# Matching a required band gap within a set of crystals that contain zirconium

The objective was a band gap of 3.45 eV, within 0.20 eV, from one of 16 crystals that contain zirconium. Candidates were calculated one after another in SIESTA with vdW-DF-cx. The table below records the mean nearest-neighbour distance of each candidate, as obtained in earlier calculations.

```
candidate            mean nearest-neighbour distance (Å)
ZrSe2 (fluorite)                                  2.8461
Li2ZrO3 (C2/c)                                    2.1050
Zr3HfO8 (P-4m2)                                   2.0830
ZrCo6Si2Ge4 (P-6m2)                               2.4133
BaSrZr2O6 (Imm2)                                  2.2025
Zr2Hf5N7 (C2/m)                                   2.2489
SrZrO3 (Imma)                                     2.1784
ZrSe2 (P4_2/nmc)                                  2.6850
ZrHfTiSiO8 (Pmm2)                                 1.8408
ZrGe2SnO8 (P-1)                                   1.9362
Li2ZrWO6 (R3)                                     1.9613
ZrPCl (P-4m2)                                     2.6161
Ba3ZrSn2O9 (P4/mmm)                               2.2546
Zr2Se3S (P3m1)                                    2.6702
Rb2Zr2Au2PN3 (Fmm2)                               2.2355
ZrHfN2 (C2/m)                                     2.2643
```

Among crystals that contain zirconium, earlier data showed mean nearest-neighbour distance and band gap mostly moving in opposite directions: a larger mean nearest-neighbour distance usually meant a smaller band gap. Candidates were picked accordingly. ZrSe2 (P4_2/nmc) was calculated first. Its band gap came out at 0.49 eV. Too low. The next candidate, SrZrO3, had a smaller mean nearest-neighbour distance (2.1784 Å) and gave 3.50 eV. The requirement was met, and no further crystals were examined.